For Si (R-3), the biaxial strain in the (0001) plane is sought that brings the density to 2.60 g/cm³, within 0.01 g/cm³, using SCC-DFTB calculations in DFTB+. The accessible settings are limited to -2, -1, 0, +1 and +2 %.

The first run, at 0 %, gives 2.57 g/cm³.

The value so far is too low. Since stretching a crystal usually lowers its density, the next run uses -1 %, which gives 2.60 g/cm³. That result meets the target of 2.60 g/cm³ within the tolerance. The search stops after two runs.